Solution: choosing among crystals that contain nitrogen by extinction coefficient at 193 nm

Using HSE06 in VASP, we calculate the extinction coefficient at 193 nm of 13 crystals that contain nitrogen one by one until we find an extinction coefficient at 193 nm of 1.628 within 0.060.

Before starting, it helps to collect what earlier calculations tell us about the band gap of each candidate:

```json
[
  {"candidate": "ScB3N4 (P-43m)", "band gap (eV)": 4.236},
  {"candidate": "Al3B3SbP2N3 (P31m)", "band gap (eV)": 1.329},
  {"candidate": "ScN (zinc blende)", "band gap (eV)": 3.642},
  {"candidate": "Sc3GaN4 (P-43m)", "band gap (eV)": 3.294},
  {"candidate": "Mg2PN3 (Cmc2_1)", "band gap (eV)": 5.131},
  {"candidate": "Mg3BN3 (P4/mmm)", "band gap (eV)": 1.323},
  {"candidate": "SiN2 (Pa-3)", "band gap (eV)": 6.890},
  {"candidate": "ZnSiN2 (Pna2_1)", "band gap (eV)": 4.836},
  {"candidate": "SiC2N4 (Pn-3m)", "band gap (eV)": 5.586},
  {"candidate": "GaN (zinc blende)", "band gap (eV)": 3.057},
  {"candidate": "Sc3Ga5N8 (I-4m2)", "band gap (eV)": 3.381},
  {"candidate": "ScGa3N4 (P-43m)", "band gap (eV)": 3.695},
  {"candidate": "Si5SnN8 (Pm)", "band gap (eV)": 4.646}
]
```

For crystals that contain nitrogen, earlier results suggest a simple rule: a larger band gap usually means a lower extinction coefficient at 193 nm. We let this rule steer the search.

The first calculation, for SiC2N4, gives 1.323.

The result is below target, so ZnSiN2, with a smaller band gap of 4.836 eV, is next. It gives 0.207.

This is a step in the wrong direction: ZnSiN2 moved away from the target even though the band gap suggested otherwise. We carry on. With the value too low, the next choice is Al3B3SbP2N3, which has a smaller band gap of 1.329 eV and gives 1.638.

The search ends here, since this is the crystal we wanted.